The question here is at which share of Al replaced by Ti the mean nearest-neighbour distance of AlRu (CsCl type) reaches 2.625 Å, within 0.003 Å. We'll answer it with MACE-MPA-0 calculations in MACE. The runs are limited to 0, 25, 50, 75 and 100 %, with nothing in between.

First try: 50 %, which gives 2.636 Å. The value is above the target, but one run doesn't tell us which way to move. At 0 % we get 2.606 Å.

If you draw a straight line through the last two points, it reaches the target near 32 %. So we go to 25 %, the closest available, and get 2.625 Å. This result meets the target within the tolerance, and with three runs made, we're finished.

Putting all of those runs in one place, in order, gives the following table.

```json
[
  {"share replaced (%)": 50, "mean nearest-neighbour distance (Å)": 2.636},
  {"share replaced (%)": 0, "mean nearest-neighbour distance (Å)": 2.606},
  {"share replaced (%)": 25, "mean nearest-neighbour distance (Å)": 2.625}
]
```